The aim was to find the pressure for which the density of Mg2Zn3O5 (R3m) equals 4.387 g/cm³ within 0.010 g/cm³. All runs used vdW-DF2 in SIESTA. Calculations are available only at the following settings: 0, 2, 4, 6 and 8 GPa.

At 0 GPa, the calculation gives 4.186 g/cm³. Because pressure raises the density, a value that is too low indicates on which side the target lies. The next run was therefore made at 4 GPa and yielded 4.313 g/cm³.

A straight line through the last two runs reaches the target at about 6.3 GPa. The nearest available setting, 6 GPa, gives 4.381 g/cm³. The result is within the tolerance, so no further runs were required.